Finding the biaxial strain in the (001) plane that gives Cs2LiLaCl6 (P4/mmm) the wanted density

For Cs2LiLaCl6 (P4/mmm), we look for the biaxial strain in the (001) plane at which the density comes to 3.25 g/cm³, allowing 0.01 g/cm³ either way. We use PBE in GPAW for each calculation. The available settings are -3, -2, -1 and 0 %, and runs can only be done at these values.

For a start, we try 0 %, which gives 3.20 g/cm³. Our result is too low, so we need to move the setting. We know that stretching a crystal usually lowers its density. That points us to -2 %, which gives 3.30 g/cm³. A linear estimate based on the last two runs points to about -1.0 %. At -1 %, the nearest available setting, the result is 3.25 g/cm³. That is close enough to the target of 3.25 g/cm³, so the search stops here after three runs.

For an overview, the following table collects all the runs in the order they were carried out.

```
strain (%)  density (g/cm³)
0                      3.20
-2                     3.30
-1                     3.25
```